Calculations with PBE in Quantum ESPRESSO 7.5 determine which pressure brings the product of resistivity and mean free path of Y (hcp) to 9.3 ×10⁻¹⁶ Ω m², within 0.1 ×10⁻¹⁶ Ω m². Runs are possible only at the following settings: 0, 2, 4 and 8 GPa.

The first run, at 0 GPa, gives 10.4 ×10⁻¹⁶ Ω m². Because the starting setting lies at the edge of the range and its result is too high, the remaining settings all lie on one side. Of these, 2 GPa is run next and yields 9.9 ×10⁻¹⁶ Ω m².

The last two runs define a straight line that meets the target at about 4.4 GPa. At 4 GPa, the nearest setting available, the result is 9.2 ×10⁻¹⁶ Ω m². That lies within the tolerance, so no further run is needed. Total: three runs.